The aim is to find the biaxial strain in the (001) plane at which the volume per atom of Al4Sb3P (Pmm2) reaches 27.92 Å³, within 0.04 Å³. Calculations with PBE in CP2K 2026.2 are used to answer this. Runs can be carried out at -1, 0, +1 and +2 %, and at no other settings.

At 0 %, the initial calculation yields 27.64 Å³.

As the result is too low and stretching a crystal usually gives it more volume, the search moves to +1 %. That run gives 27.93 Å³. That value is acceptable, and the search is complete.